# Searching crystals of space group R-3m for a target elastic constant C12

The aim is to find, among 11 crystals of space group R-3m, one whose elastic constant C12 comes to 146 GPa, within 5 GPa. I ran MACE-MPA-0 in MACE for one candidate at a time. Earlier calculations give the volume per atom for all candidates. I list them below.

```
candidate,volume per atom (Å³)
Fe3Mo3Sn2,14.9
Lu2BiSb,29.0
Y2CO,15.6
Mg2ZnAg3,18.9
TiMo3N4,10.3
ZnPbTe2,29.2
Fe2Co4SiPb,12.7
ZnPbS2,21.3
ZnPbSe2,24.1
Co2PtRh,13.4
BaAu4Sb2,25.7
```

For crystals of space group R-3m, the earlier data suggest a pattern: the volume per atom and the elastic constant C12 mostly move in opposite directions. So when I needed a lower elastic constant C12, I looked at candidates with a larger volume per atom. I calculated Mg2ZnAg3 first. The result was 52 GPa. The result was below the target, so the next run was TiMo3N4, with its smaller volume per atom of 10.3 Å³. It gave 229 GPa. A linear estimate from the last two results points to a volume per atom of about 14.3 Å³. Among those left, Fe3Mo3Sn2 with 14.9 Å³ comes closest, and its result was 149 GPa. With this result within the tolerance, the search is over after three runs, and this is the crystal I was after.